# Determination of the biaxial strain in the (110) plane required for a given strain normal to the plane of KTaO3 (cubic perovskite)

This section determines, by calculation with PBEsol in GPAW, the biaxial strain in the (110) plane that gives KTaO3 (cubic perovskite) a strain normal to the plane of 0.7 % to within 0.1 %. At settings other than -2, -1, +1 and +2 %, no runs could be done.

The first run, at +1 %, gives −0.7 %. It is known that a crystal that is stretched in a plane usually gets thinner across it. With the current value too low, the search therefore moves to −1 %, where the result is 0.7 %. The result therefore agrees with the target of 0.7 % within the tolerance, and no further run is needed.